Picking a crystal by its longitudinal speed of sound from crystals of the Cu3Au type

I look among 12 crystals of the Cu3Au type for one with a longitudinal speed of sound of 3.33 km/s, within 0.10 km/s. Each candidate is calculated separately with SevenNet-l3i5 in SevenNet. For each candidate I already have the mean atomic mass, shown in the table below.

```
candidate  mean atomic mass (u)
Mn3Pt                      90.0
Cu3Pd                      74.3
MnAu3                     161.5
ZrPt3                     169.1
ScIn3                      97.4
Mn3Sb                      71.6
Au3Pt                     196.5
NbZn3                      72.3
NbIr3                     167.4
FePt3                     160.3
ScAl3                      31.5
Ni3Pt                      92.8
```

To pick candidates, I rely on what earlier results show for crystals of the Cu3Au type: those with a higher mean atomic mass mostly have a lower longitudinal speed of sound.

The first candidate is Ni3Pt, and its longitudinal speed of sound comes out as 4.98 km/s. Too high. The next candidate should have a higher mean atomic mass, so I pick ZrPt3 (169.1 u), which gives 4.29 km/s. Since the value is too high, I move to Au3Pt, whose mean atomic mass is higher at 196.5 u. The result is 3.34 km/s. It matches the target of 3.33 km/s within the tolerance, so this is the crystal I was looking for.